Target: an electron affinity of 3.73 eV for Si (diamond), within 0.02 eV. The thickness of a hydrogen-capped film with (001) faces is varied. Runs use r2SCAN in VASP. Relaxation of the structures was done earlier, with PBEsol. Runs are available only at 5.4, 6.8, 8.2 and 9.5 Å.

The search starts at 5.4 Å. The result is 3.31 eV. Since the first value was too low and came from an end setting, the search can only move one way. It moves to 6.8 Å, which gives 3.56 eV. Still short of the target, in the right direction. The next run is at 8.2 Å, giving 3.61 eV. The value moved the right way, not far enough. Going on to 9.5 Å gives 3.74 eV. This is within the tolerance. The search ends.

For reference, the table repeats all runs in the order they were carried out.

```
thickness (Å)  electron affinity (eV)
5.4                              3.31
6.8                              3.56
8.2                              3.61
9.5                              3.74
```